### Search among crystals that contain gallium for a given volume per atom

A search is made among 12 crystals that contain gallium for a volume per atom of 12.3 Å³, within 0.6 Å³. One candidate at a time is calculated, with PET-OMat-S in UPET 0.3.1.

Known in advance for all candidates is the mean atomic mass, given in the following table.

| candidate | structure | mean atomic mass (u) |
|---|---|---|
| Ga2In6Te7S | Amm2 | 109.60 |
| YGa2N3 | Cmc2_1 | 45.06 |
| AlGa3As3N | Pmm2 | 59.37 |
| Al7Ga | Fm-3m | 32.32 |
| Al2Ga3InN6 | P31m | 38.50 |
| GaIn5N6 | P-6m2 | 60.66 |
| Zr3Ta3Ga4 | Amm2 | 109.54 |
| Li6ZnGa2 | C2/m | 27.39 |
| Al2GaBSb2As2 | Cm | 65.98 |
| ScAl2GaN4 | R3m | 28.08 |
| Ga2WB2 | Imm2 | 68.98 |
| Ga2In3As3P2 | R3m | 77.06 |

Previous results for crystals that contain gallium indicate that a higher mean atomic mass mostly comes with a larger volume per atom. Candidates were chosen with this in mind.

The search starts with YGa2N3, for which a volume per atom of 13.5 Å³ is obtained.

The value lies above the target. A lower mean atomic mass is therefore sought, and Al2Ga3InN6, at 38.50 u, gives 12.0 Å³.

With this, a crystal matching the target of 12.3 Å³ is identified. The search ends here.